At which biaxial strain in the (0001) plane does the mean nearest-neighbour distance of Nb3CN2 (P-6m2) reach 2.190 Å, within 0.002 Å? This is determined by calculations with PBE in VASP. No settings other than -4.5, -3, -1.5 and 0 % were considered in the calculations.

First, a run at 0 % is performed, giving 2.232 Å. The next run used -1.5 %, which gave 2.217 Å. This setting was chosen on the side indicated by physics, since stretching a crystal usually moves its atoms apart and the preceding value was too high. The target is estimated at about -4.2 % by a straight line through the two latest runs. The nearest setting that can be used is -4.5 %, and it gives 2.190 Å. The target 2.190 Å is thereby reached within the tolerance, and no further runs were made.